Target: a density of 6.630 g/cm³ (within 0.006 g/cm³) for Ge3SnPb2 (I-4m2). The biaxial strain in the (001) plane is varied and each setting is calculated with PET-MAD-S 1.6 in UPET. Calculations are available only at -0.75, 0, +0.75 and +1.5 %.

First run: -0.75 %, giving 6.710 g/cm³. The last result is too high. As stretching a crystal usually lowers its density, the next candidate is 0 %, whose run gives 6.668 g/cm³. A linear estimate through the last two points gives about +0.68 %, so the next run is at +0.75 %. It yields 6.628 g/cm³. This value is close enough to 6.630 g/cm³, so no further runs are needed. Total: three runs.